The goal is to find, among 11 crystals of three elements, one with a maximum zone-centre phonon frequency without LO shift of 249.80 cm⁻¹ to within 20.00 cm⁻¹. We compute the maximum zone-centre phonon frequency without LO shift candidate by candidate, using PW91 in GPAW.

Here is the mean nearest-neighbour distance for every candidate, taken from earlier calculations:

```
candidate                  mean nearest-neighbour distance (Å)
GaAlN2 (R3m)                                              1.92
LaH2F (P6/mmm)                                            2.37
LiZnN (half-Heusler)                                      2.13
TiNiSn (half-Heusler)                                     2.57
HgCdTe2 (P-4m2)                                           2.86
BaZrO3 (cubic perovskite)                                 2.28
GaAlN2 (P4/mmm)                                           2.09
NiPdSi (half-Heusler)                                     2.40
GaInP2 (P-4m2)                                            2.46
BaMgS2 (R-3m)                                             2.84
Ga2AsP (R3m)                                              2.42
```

Because earlier results for crystals of three elements show a larger mean nearest-neighbour distance mostly paired with a lower maximum zone-centre phonon frequency without LO shift, the mean nearest-neighbour distance guides which candidate to try. Starting with GaInP2, we get a maximum zone-centre phonon frequency without LO shift of 329.86 cm⁻¹. The result exceeds the target, and the search turns to a larger mean nearest-neighbour distance. The choice is TiNiSn, at 2.57 Å, which yields 243.49 cm⁻¹. So this is the crystal we were looking for.